At which biaxial strain in the (001) plane does the mean nearest-neighbour distance of SrSnO3 (I4/mcm) reach 2.1290 Å, give or take 0.0020 Å? Calculations with N12 in VASP 6.6.1 can answer that. Runs are possible at -3, -1.5, 0, +1.5 and +3 %, and at no other settings.

At 0 %, the first calculation comes out at 2.1533 Å.

Physics gives a clear hint here, since stretching a crystal usually moves its atoms apart. As the value so far is too high, the next step is -3 %, which yields 2.1289 Å. That is close enough, and the search ends.